Locating a wanted mean nearest-neighbour distance among crystals of space group C2/m that contain oxygen

For 9 crystals of space group C2/m that contain oxygen I look for a mean nearest-neighbour distance of 2.1056 Å, allowing 0.0200 Å. The mean nearest-neighbour distance is calculated in Quantum ESPRESSO with PBE, one candidate after another.

I list the candidates with their mean atomic mass, which is known in advance.

```
candidate	mean atomic mass (u)
NaTi2BiO6	42.4
Hf3SnO8	65.2
Lu4HfSe4O4	96.8
Lu4ZrSe4O4	90.1
AlGaO3	28.9
Li5In3O4	36.9
MgZn2Hg2O5	63.6
ZrTiO4	33.8
Lu4TiSe4O4	86.7
```

The choice is guided by a trend seen earlier for crystals of space group C2/m that contain oxygen. Where the mean atomic mass is higher, the mean nearest-neighbour distance is mostly larger as well. The first candidate is Li5In3O4, and its mean nearest-neighbour distance comes out as 2.0135 Å. The value falls short of the target. Next comes NaTi2BiO6, with a higher mean atomic mass of 42.4 u, and it gives 1.9519 Å. Contrary to the rule of thumb, NaTi2BiO6 lands further from the target. The mean atomic mass evidently does not decide everything, and the search goes on. Since the result lies below the target, I choose a candidate with a higher mean atomic mass. It is Hf3SnO8 (65.2 u), and the result is 2.0921 Å. This crystal meets the target of 2.1056 Å, so the search ends here.